### Target minimum direct gap search across crystals that contain nitrogen

We search 14 crystals that contain nitrogen for one with a minimum direct gap of 3.103 eV, give or take 0.100 eV, running WC in SIESTA for one candidate at a time. The mean atomic mass is already known for every candidate:

| candidate | structure | mean atomic mass (u) |
|---|---|---|
| GaH3NF3 | Aem2 | 17.97 |
| Ge3N4 | P6_3/m | 39.13 |
| Si3N4 | P6_3/m | 20.04 |
| Al3InN4 | Pm-3m | 31.47 |
| Li4HN | I4_1/a | 7.13 |
| Zr2N2O | I4/mmm | 45.29 |
| Zr3N2O3 | Cmc2_1 | 43.71 |
| GaInN2 | R-3m | 53.14 |
| VZn3N3 | P6_3/mmc | 41.30 |
| ScGaN2 | R-3m | 35.67 |
| Li2CN2 | I4/mmm | 10.78 |
| Sc5InN6 | C2/m | 35.30 |
| ZnGa6SiN8 | Pm | 38.99 |
| YAl3N4 | Pm-3m | 28.23 |

For crystals that contain nitrogen, earlier results link a higher mean atomic mass to a smaller minimum direct gap in most cases. That guides which candidate comes next.

We start with Si3N4 and get 4.248 eV. We need a lower value and turn to Al3InN4, with a higher mean atomic mass of 31.47 u. It returns 3.110 eV. This crystal fits 3.103 eV, so the search closes after two runs.